**Crystals of space group I-4: selection by band gap**

Which of 8 crystals of space group I-4 has a band gap of 2.09 eV, within 0.10 eV? The band gap is calculated for one candidate at a time with r2SCAN in VASP 6.6.1. The known mean atomic masses of the candidates are as follows.

| candidate | mean atomic mass (u) |
|---|---|
| SiSnPb2P4 | 85.6 |
| LiSiBS4 | 24.9 |
| GaAsS4 | 45.5 |
| Zr2NbAlO8 | 35.9 |
| MgCdSi2As4 | 61.6 |
| BaSrHfSnO6 | 61.8 |
| AgSiBO4 | 30.1 |
| Be2SiSnSb4 | 81.5 |

For crystals of space group I-4, earlier calculations indicate that the band gap is mostly smaller where the mean atomic mass is higher. The selection of candidates follows this trend.

For Be2SiSnSb4, the first candidate, the band gap comes out at 0.23 eV. The value lies below the target, so MgCdSi2As4, whose mean atomic mass of 61.6 u is lower, is calculated next, giving 1.58 eV. The result falls short of the target. The next candidate is therefore Zr2NbAlO8, whose mean atomic mass is lower at 35.9 u, and it yields 3.39 eV. The result exceeds the target. The next candidate is therefore GaAsS4, whose mean atomic mass is higher at 45.5 u, and it yields 2.14 eV. With the target of 2.09 eV met within the tolerance, the search ends here, after four runs, with this crystal.